Among 12 films that contain zinc, one with an ionisation energy within 0.030 eV of 5.691 eV is sought. Calculations with PBE in VASP are run for one candidate at a time. The table below lists the band gap of each candidate, taken from earlier calculations.

```
candidate,crystal structure,film,band gap (eV)
ZnBe3TeSe2S(010),Cm,11.4 Å,1.68
SrZn2As2(11-20),P-3m1,4.3 Å,1.33
Zn5TeSe2S2(11-20),R3m,6.1 Å,2.06
ZnS(110),zinc blende,3.9 Å,2.82
ZnCdTe2(11-20),P3m1,6.7 Å,1.87
Mg3ZnO4(11-20),P3m1,6.6 Å,2.34
ZnBeSe2(110),I-42d,9.7 Å,2.49
Zn4CdSe5(100),I-4m2,8.2 Å,1.61
Zn2SeS(11-20),P3m1,3.9 Å,2.90
ZnCdSe2(11-20),R3m,4.2 Å,2.09
ZnCd2S3(100),I-4m2,8.1 Å,1.78
MgZnCd2Te4(010),Cm,4.6 Å,2.21
```

Guided by earlier results for films that contain zinc, the search assumes that a larger band gap mostly means a higher ionisation energy.

The first candidate is ZnCdTe2(11-20), and its ionisation energy comes out as 5.471 eV.

Too low. The search turns to Zn5TeSe2S2(11-20), whose band gap of 2.06 eV is larger, and finds 5.710 eV.

The search ends here, since this crystal meets the target of 5.691 eV.